The task is to identify which of 10 crystals of space group Cmmm has a Debye temperature of 482 K, within 10 K. The Debye temperature is calculated for one candidate at a time with PET-OMat-S in UPET. The table below lists the volume per atom of each candidate, as known from earlier calculations.

```json
[
  {"candidate": "Al6CoRh5", "volume per atom (Å³)": 13.22},
  {"candidate": "Al6CuPt3Ir2", "volume per atom (Å³)": 14.17},
  {"candidate": "Mn3Co2RuGe6", "volume per atom (Å³)": 14.99},
  {"candidate": "VPbO4", "volume per atom (Å³)": 12.38},
  {"candidate": "CrW", "volume per atom (Å³)": 14.10},
  {"candidate": "Ti3NbCo12", "volume per atom (Å³)": 11.59},
  {"candidate": "MoSe2O9", "volume per atom (Å³)": 13.44},
  {"candidate": "CrNi5", "volume per atom (Å³)": 10.86},
  {"candidate": "MnPd7", "volume per atom (Å³)": 15.16},
  {"candidate": "ThFeB4", "volume per atom (Å³)": 10.40}
]
```

Previous results for crystals of space group Cmmm suggest that a larger volume per atom is mostly accompanied by a lower Debye temperature. The next candidate is chosen on this basis.

The first candidate is ThFeB4, whose Debye temperature comes out as 649 K. With the result too high, a candidate with a larger volume per atom is selected, namely VPbO4 at 12.38 Å³. It yields 457 K. From a straight line through the previous two results, the target should lie at a volume per atom of about 12.12 Å³. The nearest remaining crystal, Ti3NbCo12 at 11.59 Å³, gives 486 K. The crystal sought has thus been found after three runs.